### Adjustment of strain along [110] under uniaxial stress to meet a mean nearest-neighbour distance specification for Ba2TiSnO6 (Fm-3m)

Question: at which strain along [110] under uniaxial stress does the mean nearest-neighbour distance of Ba2TiSnO6 (Fm-3m) reach 2.123 Å, within 0.002 Å? Calculations with PBEsol in GPAW are used to answer it. Runs are available only at -4.5, -3, -1.5 and 0 %.

The first run, at 0 %, gives 2.164 Å. The value so far is too high. Since stretching a crystal usually moves its atoms apart, the next run moves to −3 %, which gives 2.137 Å. From the last two points, a linear estimate places the target at about −4.6 %. The run at −4.5 %, the closest setting, returns 2.124 Å. The result meets the target (2.123 Å) within tolerance. Search complete.